**Target band gap of SiGe5N8 (Pm): scan over biaxial strain in the (100) plane**

The aim was to find the biaxial strain in the (100) plane at which the band gap of SiGe5N8 (Pm) reached 2.28 eV, within 0.03 eV. This was answered with PBEsol calculations in the unnamed code. No runs were possible between or beyond the listed settings, which were -2, -1, 0, +1 and +2 %.

The run at 0 % came first and gave 2.47 eV.

The value was too high. With only one run, the direction was unknown, so a second run followed at +2 %, giving 2.19 eV.

The last two runs, joined by a straight line, met the target near +1.4 %. The next run used +1 %, as near as was available, and gave 2.35 eV.

The search ended without a match. The settings +1 % and +2 % are neighbours, and their results bracketed 2.28 eV, yet both fell outside the tolerance. The nearest was +1 %, at 2.35 eV. Linear interpolation between them placed the target at about +1.4 %.